The aim is a uniaxial stress of -0.95 GPa for HfAl (WC type), within 0.10 GPa. The strain along [1-100] under uniaxial stress required is searched for with PBEsol in GPAW. No settings other than -2, -1, +1 and +2 % were considered in the runs.

A first run at +1 % gives 0.70 GPa. So far the value is too high. -2 % is tried next, since more stretching needs more tensile stress. It gives -0.93 GPa. This is within the tolerance, and the search is ended.